It is to be determined at which biaxial strain in the (0001) plane the maximum zone-centre phonon frequency without LO shift of ScInN2 (R-3m) is 596.72 cm⁻¹, with a tolerance of 2.00 cm⁻¹. PBEsol calculations in VASP 6.6.1 are used for this. Calculations can be carried out only at the following settings: -1, 0, +1 and +2 %.

A first run was made at 0 %, giving 608.85 cm⁻¹. As the value is too high and the direction could not yet be judged, a second run was carried out at +1 %. A value of 596.90 cm⁻¹ was obtained. The tolerance is met, so the search is ended here.